# Selecting crystals that contain hafnium by density

This entry searches 11 crystals that contain hafnium for a density of 5.95 g/cm³ within 0.20 g/cm³. Each candidate is calculated in turn with CHGNet 0.3.0 in the chgnet package.

The mean atomic mass is already known for each candidate:

```
candidate            mean atomic mass (u)
Hf4CN3 (Pm-3m)                      96.00
HfTiO4 (P-42_1m)                    48.39
HfSnO4 (P2_12_12)                   60.20
HfV3O8 (P2/m)                       38.28
LaHf2CuO6 (P4/mmm)                  65.54
Hf11VO24 (Pmm2)                     66.62
Zr3HfS8 (R-3m)                      59.05
ZrHfVO6 (P3m1)                      46.29
Zr2HfTiO8 (P2/m)                    44.73
Sr3ZrHf2O9 (P4/mmm)                 57.00
ZrHfSi2O8 (I-4m2)                   37.82
```

Among crystals that contain hafnium, a higher mean atomic mass has mostly gone with a higher density in earlier results. The choice of the next candidate relies on this, within crystals that contain hafnium only.

The search begins with Hf11VO24, whose density comes out at 9.80 g/cm³. This is too high, so a crystal with a lower mean atomic mass is next: ZrHfSi2O8, with 37.82 u. It gives 5.63 g/cm³. The last two results, joined by a straight line, point to a mean atomic mass of about 40.03 u. Of the remaining crystals, HfV3O8 (38.28 u) is nearest, with 5.82 g/cm³. This matches the target of 5.95 g/cm³ within the tolerance, so the crystal is the one looked for.